# Strain along [001] under uniaxial stress as a control parameter for the density of Ni3PdSi4 (Pm)

This section determines the strain along [001] under uniaxial stress at which the density of Ni3PdSi4 (Pm) equals 6.48 g/cm³ to within 0.01 g/cm³, using r2SCAN calculations in the unnamed code. The available runs are restricted to -1.2, 0, +1.2 and +2.4 %, and no intermediate settings can be computed.

Starting at -1.2 %, the calculation returns 6.51 g/cm³. The current value is too high. It is known that stretching a crystal usually lowers its density. The search therefore moves to +1.2 %, which yields 6.45 g/cm³.

Linear estimation from the last two results places the target near 0.0 %. The closest setting available is 0 %, where the value is 6.48 g/cm³. The result is within the tolerance, so the search is complete after three runs.